This search examines 8 crystals of space group Pmma for a maximum zone-centre phonon frequency without LO shift of 210 cm⁻¹, with a tolerance of 30 cm⁻¹. Each candidate is calculated individually with PBEsol, using the unnamed plane-wave code. For each candidate, the mean nearest-neighbour distance is available from earlier calculations. The values are as follows.

| candidate | mean nearest-neighbour distance (Å) |
|---|---|
| IrMo | 2.7013 |
| LaHfNO2 | 2.1380 |
| PtMo | 2.7178 |
| HfSnO4 | 1.9732 |
| NiW | 2.5855 |
| TaMoN2 | 2.1701 |
| TiIr | 2.6525 |
| TaNbN2 | 2.1919 |

In earlier results for crystals of space group Pmma, the crystals with a larger mean nearest-neighbour distance mostly have a lower maximum zone-centre phonon frequency without LO shift. The search makes use of this.

For TiIr, the first candidate, the maximum zone-centre phonon frequency without LO shift comes out as 267 cm⁻¹. This is too high, so a crystal with a larger mean nearest-neighbour distance is taken next. The choice is IrMo, with a mean nearest-neighbour distance of 2.7013 Å, and it gives 226 cm⁻¹. This result matches the target within the tolerance, so the crystal is the one being looked for. The search required two runs.